## The biaxial strain in the (001) plane at which AlGa5P2N4 (Cm) reaches a target mean nearest-neighbour distance

We ask at which biaxial strain in the (001) plane the mean nearest-neighbour distance of AlGa5P2N4 (Cm) reaches 2.0219 Å within 0.0010 Å, and answer this with PBE calculations in VASP 6.6.1. We compute this quantity only at -2, -1, 0, +1 and +2 %.

The search begins at 0 %, which yields 2.0319 Å. The value so far is too high. Since stretching a crystal usually moves its atoms apart, the next run uses -2 %, which gives 2.0181 Å. Drawing a straight line through the two latest results places the target at about -1.4 %. At the nearest setting, -1 %, we find 2.0249 Å. Between -2 % and -1 %, two adjacent settings, the result passes through the target of 2.0219 Å without either run landing within the tolerance. The better of the two is -1 %, at 2.0249 Å. A linear estimate puts the crossing at roughly -1.4 %.